Screening crystals that contain oxygen for a target maximum lasting d-shell moment

The aim is to find which of 11 crystals that contain oxygen has a maximum lasting d-shell moment of 0.87 μB, to within 0.08 μB. The maximum lasting d-shell moment is calculated for one candidate at a time with PBEsol+DMFT in w2dynamics 1.1.5 on the bands of Quantum ESPRESSO 7.5. The crystal structures were relaxed beforehand with r2SCAN. The calculations assume a paramagnet at 600 K.

Earlier calculations give the following maximum instantaneous d-shell moment for the candidates:

| candidate | max. instantaneous moment of a d shell (μB) |
|---|---|
| NiMoO3 (R-3) | 1.8 |
| VGaO3 (R3c) | 2.1 |
| MgCu3O4 (Pm-3m) | 1.0 |
| ZnCuO2 (P4/mmm) | 1.0 |
| LaCuO3 (cubic perovskite) | 0.9 |
| La2NiO4 (I4/mmm) | 1.9 |
| LaCuO3 (R-3c) | 0.9 |
| Sr2FeO3 (Immm) | 3.9 |
| Sr2CuS2O (Immm) | 0.4 |
| Ca3V2O7 (I4/mmm) | 1.6 |
| LiNbO3 (R3c) | 1.4 |

In earlier results for crystals that contain oxygen, those with a larger maximum instantaneous d-shell moment have mostly had a larger maximum lasting d-shell moment. This trend, which holds for crystals that contain oxygen, is used to guide the choice. Sr2CuS2O is tried first and gives 0.01 μB. Too low, so ZnCuO2 is chosen next for its larger maximum instantaneous d-shell moment of 1.0 μB. Its result is 0.92 μB. The search is complete after two runs, as this is the crystal sought.